This search asks which strain along [001] under uniaxial stress gives Cd2Sn2Te3Se (Pmm2) a transverse strain of 0.27 %, to within 0.06 %. Each step is a rev-vdW-DF2 calculation in CP2K 2026.2. We can compute the crystal only at -2.4, -1.2, +1.2 and +2.4 %.

We start at +1.2 % and obtain −0.32 %. The current value is too low. It is known that a crystal that is stretched in one direction usually shrinks across it, so the search shifts to −1.2 % and finds 0.31 %.

The value falls inside the tolerance around the target, which ends the search after two runs. To reach precisely 0.27 %, interpolation between the runs suggests a setting of about −1.05 %.